For Zr2N2O (P1), we search for the strain along [001] under uniaxial stress at which the band gap equals 1.80 eV within 0.01 eV. All runs use PBEsol in SIESTA 5.4.2. All structures were relaxed with PBE before these calculations. Only -4.5, -3, -1.5 and 0 % are available as settings for the runs.

We begin with -4.5 %. The result is 1.71 eV.

Since the first run sits at the end of the range and falls short, the next step goes the only way left. We try -1.5 % and obtain 1.80 eV. With this run the target 1.80 eV is met within the tolerance. The search is complete after two runs.